Among 9 crystals with the cubic perovskite structure, we look for one with a minimum direct gap of 6.518 eV within 0.100 eV. WC calculations in GPAW handle one candidate after the other. Before these calculations, we relax all crystal structures with PBEsol. Below, we list the mean atomic mass that is already known for each candidate.

```
candidate  mean atomic mass (u)
LaAlO3                     42.8
NaMgF3                     20.9
PbZrO3                     69.3
SnPbO3                     74.8
CsPbBr3                   116.0
PbTiO3                     60.6
SrHfO3                     62.8
HfPbO3                     86.7
AlBiO3                     56.8
```

Among crystals with the cubic perovskite structure, a higher mean atomic mass mostly goes with a smaller minimum direct gap, according to earlier results. The search uses this to pick candidates.

SnPbO3 comes first and gives a minimum direct gap of 2.110 eV.

Too low, so we choose NaMgF3, whose mean atomic mass is lower at 20.9 u. Its result is 6.562 eV.

This is the crystal the search looks for, so the search stops.